This memo describes a search for the strain along [001] under uniaxial stress at which Si2GeO6 (C2) has a volume per atom of 12.98 Å³, within 0.02 Å³. Each run is a calculation with PBEsol in Quantum ESPRESSO 7.5. Only the settings -1.2, 0, +1.2 and +2.4 % can be used for the calculations.

The first run, at 0 %, gives 13.04 Å³.

So far the result is too high. It is known that stretching a crystal usually gives it more volume, and this points to -1.2 % as the next setting. That run gives 12.95 Å³.

Between -1.2 % and 0 %, two adjacent settings, the result passes through 12.98 Å³, yet neither setting lands within the tolerance. The closest result is 12.95 Å³, from -1.2 %. A linear estimate places 12.98 Å³ at roughly -0.8 %.